A target elastic constant C12 among crystals of the Cu3Au type

Among 10 crystals of the Cu3Au type, we seek one with an elastic constant C12 of 28 GPa, allowing a deviation of 5 GPa. Each candidate is calculated separately with PET-OMat-S, using UPET 0.3.1. Values of the volume per atom for all candidates, taken from earlier calculations, appear in the following table.

```
candidate  volume per atom (Å³)
Mg3Pd                      18.6
Mn3Ge                      12.2
Ni3Ge                      11.4
Ni3Si                      10.7
InCd3                      24.2
TiPt3                      15.3
Au3Pd                      17.2
Ni3Sn                      12.9
V3Zn                       13.6
Ni3Ru                      11.7
```

Among crystals of the Cu3Au type, earlier results indicate that a larger volume per atom mostly goes with a lower elastic constant C12, so the search was steered by the volume per atom of each candidate.

A first calculation, for Au3Pd, returns 135 GPa. Since the value lies above the target, the search moves to a larger volume per atom and takes InCd3 (24.2 Å³), which yields 30 GPa. This crystal is the one that was looked for, and the search stopped here.